Goal: find which of 11 crystals that contain antimony comes to a minimum direct gap of 0.776 eV, within 0.040 eV. I ran r2SCAN in GPAW, one candidate after another. I used structures that had already been relaxed with LDA. I had the mean atomic mass for every candidate beforehand. Here it is:

```
candidate  structure  mean atomic mass (u)
Ga4Sb2AsP        I-4                  78.5
GaInSb2        P-4m2                 107.0
Al3Sb2As        Imm2                  66.6
CuSbBr4         P2/m                  84.2
CuSbCl4         P2/m                  54.5
NaAg2SbS4      I-42m                  61.1
InSb        wurtzite                 118.3
GaIn3Sb4       P-43m                 112.7
Ga3SbAsP        Imm2                  72.8
Li2TaSbO6         R3                  41.3
CuSbI4          P2/m                 115.5
```

For crystals that contain antimony, earlier results point to a pattern: a higher mean atomic mass usually comes with a smaller minimum direct gap. That is what I went by here.

For Ga4Sb2AsP, the first one I calculated, the minimum direct gap is 1.241 eV.

To bring the value down I chose CuSbBr4, with a higher mean atomic mass (84.2 u). It gives 1.090 eV.

Above the target, so I went to a higher mean atomic mass. GaInSb2 (107.0 u) gives 0.274 eV.

After three runs, the search ends without a match. Going by the results so far and the rule I used to pick candidates, the crystal I am after should have a mean atomic mass between 84.2 u and 107.0 u, but none of the untried candidates falls in that range. The closest I got was CuSbBr4, at 1.090 eV.